Among 12 crystals that contain indium, one is sought whose Young's modulus equals 199.8 GPa, to within 10.0 GPa. Candidates are calculated one after another with LDA, using VASP 6.6.1.

The mean nearest-neighbour distances of the candidates are known from previous calculations and are given below.

| candidate | structure | mean nearest-neighbour distance (Å) |
|---|---|---|
| NaInO | P4/mmm | 2.2403 |
| YInN2 | P3m1 | 2.1684 |
| LiInTeO | Pmm2 | 2.2533 |
| ScInO3 | R-3 | 2.0582 |
| NaInF4 | R-3m | 2.1502 |
| GaIn3SbP3 | R3m | 2.4708 |
| Al2GaInP4 | P3m1 | 2.3710 |
| InAlN2 | Pmn2_1 | 1.9354 |
| AlInO3 | C2/m | 1.9113 |
| Ga2InAs2P | P3m1 | 2.4181 |
| ScAl2InN4 | Pmmm | 2.1396 |
| Sc2AlInN4 | Pmmm | 2.1373 |

Prior results for crystals that contain indium suggest that the Young's modulus is mostly lower where the mean nearest-neighbour distance is larger, and the search makes use of this relation. The first candidate is InAlN2, and its Young's modulus comes out at 215.6 GPa. As the result is too high, ScInO3 is chosen next, its mean nearest-neighbour distance of 2.0582 Å being larger. It produces 200.4 GPa. With this value the search is complete, as this crystal meets the requirement.